Problem: among 11 crystals of three elements, find one with a minimum direct gap within 0.200 eV of 3.222 eV. Method: PBE0, in VASP, calculating one candidate after another. The structures were not relaxed with the same method: that step was done earlier with PBEsol. The mean atomic mass is already known for every candidate, as listed below.

```
candidate         mean atomic mass (u)
La3ScO6 (R3)                     55.77
Si3GeO8 (C2/m)                   23.74
Al2SbAs (P3m1)                   62.66
Cd2TeS (P3m1)                    96.12
Li2SnN2 (P-3m1)                  32.12
Al2AsP (Cm)                      39.96
Ga3AsP2 (I-4m2)                  57.67
Ta2Te2Se9 (Fdd2)                102.14
CaZnF4 (Cmmm)                    30.24
MgZnTe2 (P3m1)                   86.22
TiSiO4 (Cmmm)                    23.32
```

We can be guided by a trend seen before in crystals of three elements: those with a higher mean atomic mass mostly have a smaller minimum direct gap. For the first candidate, MgZnTe2, we obtain a minimum direct gap of 2.926 eV. Since the value is too low, we look for a lower mean atomic mass. Al2SbAs, at 62.66 u, gives 1.711 eV. For Al2SbAs the result moved the wrong way. The mean atomic mass is a useful guide but not a complete one, so we continue. We are below the target, so we move to Al2AsP, with a lower mean atomic mass of 39.96 u. Its result is 3.138 eV. This is the crystal we were looking for, so the search ends after three runs.